Locating a crystal with a specified maximum zone-centre phonon frequency without LO shift among crystals that contain indium

Among 9 crystals that contain indium, a crystal with a maximum zone-centre phonon frequency without LO shift of 316 cm⁻¹, within 30 cm⁻¹, was sought. Candidates were calculated one after another with SevenNet-l3i5 in SevenNet.

Each candidate's mean atomic mass was available in advance and is shown in the table below.

```
candidate,mean atomic mass (u)
AlGa2InS6 (Cm),47
In3AuP2Te2 (P-4m2),107
Ga2In2SbAs3 (R3m),89
Ga2In3As5 (Imm2),86
AlInN2O8 (C2),25
GaInAsN (P3m1),68
InNO4 (P3_221),32
Ta6InSn (Pm-3),165
InAgS2 (I-42d),72
```

Among crystals that contain indium, earlier results had shown that a higher mean atomic mass was mostly accompanied by a lower maximum zone-centre phonon frequency without LO shift. I used this to choose the next candidate.

First, AlInN2O8 was calculated, with a result of 1032 cm⁻¹.

The result was too high. A candidate with a higher mean atomic mass was therefore chosen, In3AuP2Te2 at 107 u, and it gave 309 cm⁻¹.

The search therefore ended with this crystal, which came within the tolerance of the target.